# Search among films with (11-20) faces by electron affinity

Which of 9 films with (11-20) faces has an electron affinity of 3.97 eV, within 0.08 eV, is determined by calculating the electron affinity for one candidate at a time with HSE06@PBE in GPAW 26.7.0. Structural relaxation had been carried out separately, with PBE, prior to these calculations. Values of band gap from earlier calculations are available for all candidates. They are given below.

\begin{tabular}{lrrr}
\hline
candidate & crystal structure & film & band gap (eV) \\
\hline
GaAlN2(11-20) & – & 8 Å, Ga at the surface & 3.3 \\
GaBAs2(11-20) & R3m & 7.5 Å & 1.3 \\
MgCdTe2(11-20) & R3m & 4.6 Å & 3.0 \\
Ba2SO(11-20) & P3m1 & 6.9 Å & 3.0 \\
K2PdC2(11-20) & P-3m1 & 7.8 Å & 1.9 \\
GaAlAs2(11-20) & R3m & 8.1 Å & 1.7 \\
MgCd2SeS2(11-20) & P3m1 & 4.2 Å & 3.3 \\
Al2GaSb3(11-20) & P3m1 & 8.8 Å & 1.3 \\
Al3SbAs2(11-20) & P3m1 & 6.3 Å & 0.7 \\
\hline
\end{tabular}

For films with (11-20) faces, earlier results indicate that the electron affinity is mostly smaller where the band gap is larger. Candidates are chosen accordingly.

Calculation of the first candidate, K2PdC2(11-20), yields 1.98 eV. As the last value lies below the target, Al3SbAs2(11-20), with a smaller band gap of 0.7 eV, follows. It yields 4.75 eV. With the result too high, GaBAs2(11-20) is calculated next, as its band gap of 1.3 eV is larger. The value obtained is 4.01 eV. This is the crystal that was looked for. The search is concluded after three runs.